This search determined the biaxial strain in its plane at which the minimum direct gap of TlBr (single layer) equalled 3.202 eV within 0.006 eV, using revPBE in FLEUR. Structural relaxation had been carried out earlier with a different method, PBE. At no setting other than 0, +0.8, +1.6 and +3.2 % was a run possible.

A first calculation at 0 % yielded 3.139 eV. The value from the first run was too low, and that run had already used a setting at the limit of the range. This left settings on one side only. The run with +0.8 % gave 3.169 eV. A linear estimate from the last two runs gave about +1.68 %, and the calculation was therefore made at +1.6 %, the nearest setting, yielding 3.203 eV. This lay within the tolerance, and no further settings were tried.